The question is which of 15 crystals of three elements has a maximum zone-centre phonon frequency without LO shift of 354.28 cm⁻¹, within 20.00 cm⁻¹. I calculate the maximum zone-centre phonon frequency without LO shift with PBEsol in GPAW, one candidate at a time. From earlier calculations, the candidates have the following values of mean nearest-neighbour distance.

<table>
<tr><th>candidate</th><th>mean nearest-neighbour distance (Å)</th></tr>
<tr><td>LiAuSe (P6_3/mmc)</td><td>2.71</td></tr>
<tr><td>HgSnS2 (P4/mmm)</td><td>2.79</td></tr>
<tr><td>Mg2ZnPd (P4/mmm)</td><td>2.74</td></tr>
<tr><td>MoSiGe (I4mm)</td><td>2.62</td></tr>
<tr><td>KMgSb (P4/nmm)</td><td>3.13</td></tr>
<tr><td>TaVN2 (Imm2)</td><td>2.13</td></tr>
<tr><td>InCuO2 (P6_3/mmc)</td><td>1.92</td></tr>
<tr><td>GaCuSe2 (I-42d)</td><td>2.40</td></tr>
<tr><td>LiAgS2 (Pnnm)</td><td>2.44</td></tr>
<tr><td>NaTlCl2 (P4/mmm)</td><td>3.08</td></tr>
<tr><td>Na6BiAs (P-6m2)</td><td>3.00</td></tr>
<tr><td>CuAgSe (Cmcm)</td><td>2.43</td></tr>
<tr><td>Al2CoCu (P4/mmm)</td><td>2.48</td></tr>
<tr><td>B2BiAs (P-4m2)</td><td>2.17</td></tr>
<tr><td>SrMgS2 (P4/mmm)</td><td>2.83</td></tr>
</table>

I let earlier results for crystals of three elements guide the choice. In those, the maximum zone-centre phonon frequency without LO shift is mostly lower where the mean nearest-neighbour distance is larger. I start with TaVN2, which gives 673.29 cm⁻¹. Since the result lies above the target, I pick HgSnS2, whose mean nearest-neighbour distance is larger at 2.79 Å. It gives 208.43 cm⁻¹. A linear estimate places the target at a mean nearest-neighbour distance near 2.58 Å. Among the remaining crystals, MoSiGe with 2.62 Å is closest. It gives 365.39 cm⁻¹. MoSiGe meets the target with 365.39 cm⁻¹, after three runs.